# Search over pressure for a target lattice parameter a of SnO2 (rutile)

Target: lattice parameter a of SnO2 (rutile) equal to 4.70 Å (tolerance 0.01 Å). Varied: pressure. Method: PBEsol, Quantum ESPRESSO. No runs are provided outside the set 0, 4, 8 and 12 GPa.

A first calculation at 0 GPa gives 4.78 Å. 4 GPa is chosen next. The value so far is too high, and pressure usually shortens the lattice parameters. The run with 4 GPa gives 4.74 Å. A linear estimate based on the last two runs gives 8.0 GPa. The closest available setting is 8 GPa. It yields 4.70 Å. That lies within the tolerance, so no further runs are made.